The mean nearest-neighbour distance of SiSn (P3m1) should come to 2.5563 Å, within 0.0010 Å. Runs with PBE in GPAW 26.7.0 search for the biaxial strain in the (0001) plane that gives it. Settings are limited to -1.5, -1, -0.5 and 0 %.

First run at -1.5 %: 2.5365 Å. The current result is too low. This points to -0.5 %, because stretching a crystal usually moves its atoms apart, and the run at -0.5 % gives 2.5498 Å. From the last two runs, a straight line points to about -0.01 %. Running at the nearest setting, 0 %, gives 2.5563 Å. The result is within tolerance, which ends the search after three runs.

For reference, here are all runs described above, in the order they were made:

```
strain (%)	mean nearest-neighbour distance (Å)
-1.5	2.5365
-0.5	2.5498
0	2.5563
```